This search goes through 11 crystals that contain hydrogen to find a minimum direct gap of 5.541 eV, within 0.200 eV. We calculate the minimum direct gap with PBE in the unnamed code for one crystal at a time. We know the mean nearest-neighbour distance of each candidate from earlier calculations, and the table shows these values.

| candidate | mean nearest-neighbour distance (Å) |
|---|---|
| RbPH2O4 (Fdd2) | 1.46 |
| Sc2P3H3O9 (P6_3/m) | 1.55 |
| ScHO2 (Pnma) | 1.46 |
| Ba3SrH6Se12N2 (P-6) | 1.92 |
| LiTa2HO6 (R3) | 1.77 |
| Ba2H3S6N (P-62m) | 1.79 |
| BiHS (P4/nmm) | 2.60 |
| LiAgH2 (Pmn2_1) | 1.86 |
| Li2HCl (R-3m) | 2.32 |
| AlHO2 (Pnma) | 1.39 |
| LiH2ClO (Cmcm) | 1.44 |

Earlier results for crystals that contain hydrogen guide the search. In these crystals, the minimum direct gap is mostly smaller when the mean nearest-neighbour distance is larger.

Starting with ScHO2, we find a minimum direct gap of 4.670 eV. Too low, so we pick a crystal with a smaller mean nearest-neighbour distance, namely AlHO2 at 1.39 Å. It yields 5.534 eV. This crystal is therefore the one the search looks for.